Here we search for the strain along [111] under uniaxial stress that gives BaZrO3 (cubic perovskite) a transverse strain of 0.27 %, to within 0.03 %. The calculations are done with PET-OMat-S, using UPET. The settings available to us are limited to -1, -0.5, +0.5 and +1 %, so the search has to stay within these values.

To start, we run the calculation at +1 %. It gives -0.26 %.

At this point the result is too low. Here a basic fact helps us: a crystal that is stretched in one direction usually shrinks across it. Following it, we choose +0.5 % for the next run and obtain -0.13 %.

A linear estimate from the last two runs puts the target at about -1.04 %. The nearest setting we can use is -1 %, which gives 0.26 %.

This is close enough to the target of 0.27 %, so the search ends after three runs.